The aim is to find the strain along [001] under uniaxial stress at which the volume per atom of Ti3Al2Ni3 (Pm) equals 13.72 Å³ to within 0.01 Å³. Calculations were performed with MEAM in LAMMPS. Calculations are available only at -2, -1, 0, +1 and +2 %.

At −1 %, the first calculation yields 13.78 Å³. The value obtained so far is too high, and stretching a crystal usually gives it more volume. The search therefore moved to −2 %, where the result is 13.72 Å³. This is within the tolerance, and the search ends after two runs.